# Pressure as a means to set the mean nearest-neighbour distance of HfTiIr2Si4 (Pm)

The aim here is to find the pressure that gives HfTiIr2Si4 (Pm) a mean nearest-neighbour distance of 2.408 Å, within 0.001 Å. All runs use PBEsol, in VASP. The calculations cover only the settings 0, 1.5, 3, 4.5 and 6 GPa.

Starting at 0 GPa, the value is 2.420 Å. So far the value is too high. It is known that pressure usually brings the atoms closer together. The search therefore moves to 1.5 GPa, which gives 2.416 Å. A linear estimate from the last two runs puts the target near 4.5 GPa. The closest available setting is 4.5 GPa, which gives 2.408 Å. This meets the target of 2.408 Å within the tolerance. The search is complete.